**Selecting from crystals of four elements by electronic permittivity**

The candidates are 12 crystals of four elements. The goal is an electronic permittivity of 3.737, within 0.200. Each candidate is calculated separately with r2SCAN in the unnamed plane-wave code.

Each candidate has a band gap from earlier calculations. These values are collected in the following table.

| candidate | structure | band gap (eV) |
|---|---|---|
| Zn4SiSnO8 | F-43m | 2.05 |
| LiCSN | R3m | 4.77 |
| MgGeAsP | I2_12_12_1 | 1.59 |
| ZrSi3Ge2O12 | P1 | 5.13 |
| Ba2CuAgO3 | Cm | 1.89 |
| Al2GaAsP2 | Imm2 | 1.77 |
| Ba2ZnWO6 | Fm-3m | 3.43 |
| AlAgSiSe4 | I-4 | 2.32 |
| CsRb3Pb4Br12 | Pm | 3.23 |
| Zn4CdSe2S3 | R3m | 1.84 |
| BaSrTi2O6 | Cm | 2.64 |
| Sr2CdSe2F2 | P-4m2 | 2.45 |

Among crystals of four elements, a larger band gap mostly goes with a lower electronic permittivity. The search uses this to choose the next candidate. The first calculation is for Zn4CdSe2S3. The electronic permittivity is 5.827. The target is lower than this result. The next choice is CsRb3Pb4Br12, whose band gap is larger, at 3.23 eV. It gives 3.679. This crystal meets the tolerance. The search among candidates is complete.